The pressure at which Bi (P4/nmm) reaches a target volume per atom

This section describes how I searched for the pressure at which the volume per atom of Bi (P4/nmm) equals 34.1 Å³ within 0.2 Å³, with calculations at the PBE level in Quantum ESPRESSO 7.5. Only 0, 1.5, 3 and 4.5 GPa can be used as settings.

Starting at 0 GPa, I obtain 35.2 Å³. At this point the result was too high. It is known that pressure lowers the volume per atom, so the next run used 1.5 GPa and gave 34.0 Å³. The value is within the tolerance, so the search was complete after two runs.